## Finding the thickness of a film with (11-20) faces that gives Cd2PCl (R3m) a wanted ionisation energy

I ask at which thickness of a film with (11-20) faces the ionisation energy of Cd2PCl (R3m) reaches 5.551 eV, within 0.010 eV, and answer it with r2SCAN calculations in GPAW. The available settings are limited to 4.3, 6.5, 8.6 and 10.8 Å. No other settings can be run.

Beginning with 4.3 Å, I get 5.851 eV.

I began at an extreme setting, and the value came out too high. That leaves the settings on a single side, and of these I take 6.5 Å next. The result is 5.551 eV.

This result lies close enough to 5.551 eV, and the search ends after two runs.